### Finding a crystal with a given electron affinity among films with (11-20) faces that contain oxygen

The candidates are 17 films with (11-20) faces that contain oxygen. The goal is an electron affinity of 2.51 eV, within 0.20 eV. We calculate the electron affinity of one candidate after another, with PBEsol in VASP 6.6.1.

Each candidate has a known band gap from earlier calculations. See the table.

| candidate | crystal structure | film | band gap (eV) |
|---|---|---|---|
| MgO(11-20) | wurtzite | 6.6 Å | 3.07 |
| La2MgHfO6(11-20) | – | 11 Å, O at the surface | 3.84 |
| CsInO2(11-20) | P6_3/mmc | 5.1 Å | 1.66 |
| Mg3Zn5Ge2O10(11-20) | – | 8 Å, Ge at the surface | 2.19 |
| CsClO3(11-20) | R3m | 9.5 Å | 5.28 |
| La2ZnNiO6(11-20) | R-3 | 11.0 Å | 0.52 |
| GaCuO2(11-20) | P6_3/mmc | 7.4 Å | 0.71 |
| La2SeO2(11-20) | P-3m1 | 6.1 Å | 1.99 |
| Li2TaSbO6(11-20) | R-3 | 7.8 Å | 2.10 |
| BaTaSbO6(11-20) | P312 | 5.4 Å | 2.52 |
| La2O3(11-20) | P-3m1 | 7.8 Å | 2.78 |
| ZnSiO3(11-20) | R3m | 7.8 Å | 2.73 |
| CaSb2O6(11-20) | P-31m | 7.9 Å | 1.68 |
| AlInCO(11-20) | P3m1 | 6.9 Å | 0.17 |
| GaInCu2O4(11-20) | P-3m1 | 7.8 Å | 0.31 |
| GaAgO2(11-20) | P3m1 | 9.4 Å | 0.28 |
| ScAlMgO4(11-20) | R3m | 6.5 Å | 3.69 |

Earlier results for films with (11-20) faces that contain oxygen show that a larger band gap mostly goes with a smaller electron affinity. We use this to choose. The calculation for ZnSiO3(11-20) comes first. It gives an electron affinity of 4.35 eV. Too high. Next is La2MgHfO6(11-20), whose band gap is larger (3.84 eV). The result is 2.03 eV. A linear estimate from the last two results gives a band gap of about 3.61 eV. The closest remaining candidate is ScAlMgO4(11-20) (3.69 eV). Its result is 2.16 eV. Below the target. The next candidate, MgO(11-20), has a smaller band gap of 3.07 eV. It gives 2.63 eV. So this is the crystal we wanted. It meets 2.51 eV.